Using PBEsol in VASP, the band gap of 9 crystals of space group P-3m1 that contain oxygen is calculated one candidate at a time until one lies within 0.10 eV of 1.06 eV.

Earlier calculations give the formation energy for every candidate, as shown in the following table.

| candidate | formation energy (eV/atom) |
|---|---|
| AlGaAg2O4 | -1.69 |
| Ca2NiPtO6 | -1.61 |
| Pb3SO2 | -0.81 |
| BaHfSb2O8 | -2.12 |
| Li2MnO2 | -1.62 |
| BaHfAs2O8 | -2.27 |
| BaHfP2O8 | -2.98 |
| Ca2CdO3 | -2.42 |
| GaIn2Cu3O6 | -1.22 |

For crystals of space group P-3m1 that contain oxygen, earlier results indicate that the band gap is mostly smaller where the formation energy is higher. The choice of candidates follows this.

A first calculation for GaIn2Cu3O6 gives 0.40 eV. Being below the target, this calls for a lower formation energy. Ca2NiPtO6, at -1.61 eV/atom, gives 0.84 eV. Joining the last two results by a straight line gives about -1.81 eV/atom as the formation energy for the target. AlGaAg2O4, with -1.69 eV/atom, is nearest among those left and gives 1.09 eV. This crystal satisfies the tolerance and is the one looked for, and the search concludes after three runs.